## The longitudinal speed of sound of crystals that contain phosphorus: a screening for a specified value

From a set of 12 crystals that contain phosphorus, a crystal with a longitudinal speed of sound of 6.6 km/s, within 0.1 km/s, is to be found. For this, GFN1-xTB calculations in tblite are carried out on one candidate after another.

The mean atomic mass is already known for each candidate and is listed in the following table.

| candidate | structure | mean atomic mass (u) |
|---|---|---|
| In4As3P | P3m1 | 89.4 |
| Al5As3P2 | Imm2 | 42.2 |
| AlGa2InAsP3 | Pm | 56.1 |
| AlGa2P3 | P3m1 | 43.2 |
| Al6SbAsP4 | Cm | 40.2 |
| B4AsP3 | Amm2 | 26.4 |
| ScAl4Ga2InP8 | Pm | 40.9 |
| Al8GaInP10 | Cm | 35.5 |
| AlGa2AsP2 | C222_1 | 50.5 |
| Al4In3As3P4 | R3m | 57.2 |
| Al8As5P3 | Amm2 | 42.7 |
| Al7As5P2 | R3m | 44.7 |

Earlier results for crystals that contain phosphorus show that those with a higher mean atomic mass mostly have a lower longitudinal speed of sound. This guides the choice of candidates.

For Al5As3P2, the first candidate, the result is 5.9 km/s. This is below the target, so a crystal with a lower mean atomic mass is taken next. The choice is Al8GaInP10, whose mean atomic mass is 35.5 u, and it gives 6.6 km/s. With this result inside the tolerance, the search identifies this crystal as the one sought.